A screen of crystals that contain tin by longitudinal speed of sound

This part of the data set asks which of 10 crystals that contain tin has a longitudinal speed of sound of 3.07 km/s, within 0.09 km/s. The longitudinal speed of sound is calculated for one candidate at a time with PET-OMAD-S in UPET.

The table below lists the mean nearest-neighbour distance of each candidate, taken from earlier calculations.

<table>
<tr><th>candidate</th><th>structure</th><th>mean nearest-neighbour distance (Å)</th></tr>
<tr><td>TiAl2WSn2</td><td>Cc</td><td>2.6984</td></tr>
<tr><td>Zn2SiSnSb4</td><td>I-4</td><td>2.6311</td></tr>
<tr><td>SnPb6Te6Se</td><td>R3m</td><td>3.1686</td></tr>
<tr><td>K2GeSnSb2</td><td>P3m1</td><td>3.0365</td></tr>
<tr><td>SiSn</td><td>NiAs type</td><td>2.8140</td></tr>
<tr><td>Si3GeSnPb3</td><td>Cm</td><td>2.5479</td></tr>
<tr><td>Sn2Pb2P2BrCl</td><td>P2/m</td><td>2.8876</td></tr>
<tr><td>ZnSnP2</td><td>I-42d</td><td>2.4002</td></tr>
<tr><td>SnPb3Te3Se</td><td>P4/mmm</td><td>3.1041</td></tr>
<tr><td>MgAl4SnN6</td><td>Cm</td><td>1.9146</td></tr>
</table>

Within crystals that contain tin, previous results show an opposite trend between the two properties: as the mean nearest-neighbour distance increases, the longitudinal speed of sound mostly decreases. The next candidate is chosen with this in mind. First, SnPb6Te6Se is calculated. Its longitudinal speed of sound is 2.92 km/s. Too low, so the next choice is SnPb3Te3Se, whose mean nearest-neighbour distance is smaller (3.1041 Å). The result is 2.89 km/s. The result for SnPb3Te3Se moved away from the target, against the rule of thumb. So the mean nearest-neighbour distance is not all that counts, and the search continues. To bring the result up, the search picks a crystal with a smaller mean nearest-neighbour distance: K2GeSnSb2 (3.0365 Å). It gives 3.12 km/s. This is the crystal that was looked for, found after three runs.